For HfSiO4 (I4_1/amd), the aim is a minimum direct gap of 5.618 eV, within 0.009 eV, by adjusting the strain along [110] under uniaxial stress. Each run is calculated with BLYP in SIESTA. Structural relaxation had been carried out separately, with r2SCAN. Runs could be performed at -1.5, -0.75, 0, +0.75 and +1.5 % and at no other settings.

At 0 %, the first run yields 5.677 eV. Since the value is too high and one run leaves the direction open, the next run is at +1.5 %, giving 5.601 eV. Since the target falls between the results at 0 % and +1.5 %, the next run is at +0.75 %, which gives 5.645 eV. The target of 5.618 eV lies between the results for the neighbouring settings +0.75 % and +1.5 %, yet neither comes within the tolerance. The closer is +1.5 %, with 5.601 eV, and a straight line between the two results reaches the target at about +1.21 %.